**Tuning the maximum zone-centre vibration frequency of Ag (fcc) by adjusting the share of Ag replaced by Pd**

At what share of Ag replaced by Pd does the maximum zone-centre vibration frequency of Ag (fcc) reach 211.1 cm⁻¹, to within 3.0 cm⁻¹? Calculations with PET-OMAD-S in UPET answer the question. The calculations can only be run at a fixed set of settings, however: 0, 25, 50, 75 and 100 %.

Starting at 25 %, we obtain 190.2 cm⁻¹. The value falls short of the target. With only one point, the direction is not yet clear, so we try 0 % next, which yields 174.1 cm⁻¹. A linear estimate from the last two runs points to roughly 57 %, so the next run is at 50 %, the nearest available, giving 201.7 cm⁻¹. On a straight line through the last two points, the target falls at about 67 %. The closest setting we can use is 75 %, and it yields 216.6 cm⁻¹. No setting meets the target of 211.1 cm⁻¹. It lies between the values for the adjacent settings 50 % and 75 %, and both fall outside the tolerance. 75 % comes closest, with 216.6 cm⁻¹. A simple linear interpolation puts the crossing point at around 66 %.